# Locating a prescribed longitudinal speed of sound within crystals that contain niobium

Target: a longitudinal speed of sound of 5.83 km/s, within 0.08 km/s. Candidates: 12 crystals that contain niobium. Method: PET-OMAD-S in UPET, one candidate per run.

The table lists the volume per atom of every candidate, taken from earlier calculations.

| candidate | volume per atom (Å³) |
|---|---|
| TaNbC2 (P4/mmm) | 10.981 |
| NbMo3 (Cmmm) | 15.813 |
| TaNbW2C2N2 (Pmm2) | 10.497 |
| NbReSi4 (C2/m) | 13.553 |
| Ti2TaNbN4 (R3m) | 9.902 |
| LiNbO3 (R-3) | 11.027 |
| Ca2Nb2O7 (C2/m) | 15.844 |
| TaNbC2 (P-4m2) | 13.812 |
| YNb (WC type) | 22.564 |
| Ta3NbN4 (C2) | 10.662 |
| TiNbCu4 (Amm2) | 13.190 |
| NbVC (P3m1) | 12.218 |

Previous results on crystals that contain niobium indicate that the longitudinal speed of sound is mostly lower when the volume per atom is larger. This trend directs the search. The first candidate is NbVC. Its longitudinal speed of sound comes out as 6.47 km/s. The result exceeds the target. Next comes TaNbC2 (P-4m2), whose volume per atom is larger at 13.812 Å³. Result: 5.84 km/s. This matches 5.83 km/s within the tolerance. The search ends here.